Finding the biaxial strain in the (001) plane at which MnCdGeO4 (Imma) reaches a set volume per atom

For MnCdGeO4 (Imma), the biaxial strain in the (001) plane is sought that brings the volume per atom to 12.932 Å³, within 0.020 Å³, using MACE-MPA-0 calculations in MACE. Calculations are available only at -1.2, 0, +1.2 and +2.4 %.

A first calculation at 0 % returns 12.657 Å³.

So far the result is too low. Because stretching a crystal usually gives it more volume, the search moves to +1.2 %. The result there is 12.792 Å³.

A straight line through the two latest results meets the target near +2.4 %, so the next run uses +2.4 % and gives 12.926 Å³.

That result meets the target of 12.932 Å³ within the tolerance. The search stops after three runs.